### Screening crystals of four elements for a target effective electron mass

This search looked for a crystal among 13 crystals of four elements whose effective electron mass was 0.36 mₑ to within 0.03 mₑ. Each candidate was calculated separately with PBE+D3(BJ) in GPAW.

Values of minimum direct gap for each candidate, taken from earlier calculations, were as follows.

```
candidate    structure  minimum direct gap (eV)
CaCdH4O4          P2/m                    2.793
Sc3SbTe3Se3         Pm                    0.892
LiInPBr            R3m                    1.328
Li2Be2SeC         P4mm                    1.850
HfZnAl2O6        P-3m1                    1.240
Al4Sb2AsP           Cm                    0.498
AlCuCl2F2         P4mm                    0.867
K2ZnH2Br2       P4/mmm                    2.805
Al2BAs2P          Imm2                    0.593
Ga2In2Se3S          Cm                    0.575
As4Se3SI4           Pm                    1.171
Cu2WSe2S2         Cmm2                    1.494
InAgI2Br2         P2/m                    0.883
```

In earlier results for crystals of four elements, a larger effective electron mass was mostly found where the minimum direct gap was larger. This trend guided the search.

HfZnAl2O6 was calculated first and gave 1.57 mₑ. Since the last result exceeded the target, Al4Sb2AsP was tried next, as its minimum direct gap of 0.498 eV was smaller. It gave 0.14 mₑ. A straight line through the last two results gave about 0.612 eV for the minimum direct gap at the target. The candidate left closest to this was Al2BAs2P, at 0.593 eV, and it gave 0.35 mₑ. The tolerance was met with this crystal, and the search ended.